### The density of Al2Os (I4/mmm) as a function of biaxial strain in the (110) plane: search for the target value

For Al2Os (I4/mmm), the biaxial strain in the (110) plane giving a density of 9.84 g/cm³ within 0.02 g/cm³ is located with LDA calculations in SIESTA. Only -1, -0.5, 0, +0.5 and +1 % are supported as settings for new runs.

The first run, at 0 %, gives 10.00 g/cm³.
It is known that stretching a crystal usually lowers its density. With the current value too high, +0.5 % was therefore chosen next, and 9.92 g/cm³ was obtained.
Linear estimation from the last two runs gives about +1.00 %. The run is made at +1 %, the closest available, with the result 9.85 g/cm³.
This result lies within the tolerance of the target value, so no further runs were made.